This section looks for the biaxial strain in the (100) plane at which the mean nearest-neighbour distance of Ta3NbN4O4 (Cm) is 1.939 Å, within 0.001 Å. All runs use PBE in SIESTA. Calculations can be carried out only at the following settings: -3, -2, -1 and 0 %.

Starting at 0 %, the result is 1.956 Å. At this stage the value is too high. Given that stretching a crystal usually moves its atoms apart, -2 % is the setting to try next, and it gives 1.945 Å.

Drawing a straight line through the last two results points to about -3.1 %. At -3 %, the nearest setting available, the result is 1.939 Å. This is within the tolerance of the target, and the search ends.